At which biaxial strain in the (001) plane does the density of Mo4Te3Se5 (Pm) reach 7.69 g/cm³, within 0.01 g/cm³? I answer this with PBE+D3(BJ) calculations in GPAW. I can only run the calculations at -1.5, -1, -0.5 and 0 %, so the answer must be picked from these settings.

I start at 0 % and get 7.52 g/cm³.

The current result is too low. I use the fact that stretching a crystal usually lowers its density to choose the side, and run -1 %. The result is 7.63 g/cm³.

Drawing a straight line through the last two results, I expect the target near -1.55 %. I run the closest available setting, -1.5 %, and get 7.69 g/cm³.

That is close enough to 7.69 g/cm³, and the search ends.

I summarize the runs described so far in this table, keeping the order in which they were done.

| strain (%) | density (g/cm³) |
|---|---|
| 0 | 7.52 |
| -1 | 7.63 |
| -1.5 | 7.69 |